This memo tracks a search: for PdO (P4_2/mmc), what pressure brings the mean nearest-neighbour distance to 2.01 Å within 0.01 Å? Each run uses PBE in GPAW. The settings available for runs are 0, 5, 10 and 15 GPa, and only those.

Starting point: 10 GPa, which gives 2.03 Å.

So far the result is too high. We know that pressure usually brings the atoms closer together, so that points to 15 GPa as the next setting. It gives 2.01 Å.

The search ends here after two runs: 15 GPa gives 2.01 Å, within tolerance of the target of 2.01 Å.